### Screening crystals that contain magnesium for a target density

Question: which of 16 crystals that contain magnesium has a density of 2.982 g/cm³, within 0.100 g/cm³? The density is calculated for one candidate at a time with PBEsol in GPAW. The mean atomic mass is already known for each candidate:

| candidate | mean atomic mass (u) |
|---|---|
| MgCdS2 (I-42d) | 50 |
| SrMg (CsCl type) | 56 |
| MgZn3Te4 (P-43m) | 91 |
| MgZnCdSe3 (P3m1) | 73 |
| Mg2AsCl (R3m) | 40 |
| Mg3Se2S (P3m1) | 44 |
| MgZnAl4O8 (F-43m) | 23 |
| MgCl2 (Pnnm) | 32 |
| MgPb (WC type) | 116 |
| MgSiN2 (I-42d) | 20 |
| Mg2C (antifluorite) | 20 |
| SrCaMg4 (P6_3mc) | 37 |
| K2MgCl2F2 (I4/mmm) | 30 |
| Mg2HgSe2S (Cmc2_1) | 73 |
| Mg4IBr7 (Cm) | 65 |
| Mg4GeBr4 (P-43m) | 54 |

Among crystals that contain magnesium, those with a higher mean atomic mass have mostly had a higher density in earlier results. The choice follows this trend. First candidate: K2MgCl2F2, with a density of 2.176 g/cm³. Since the value is below the target, Mg3Se2S follows, with its higher mean atomic mass of 44 u. It gives 2.922 g/cm³. The target was 2.982 g/cm³, and this crystal meets it. Search stopped after two runs.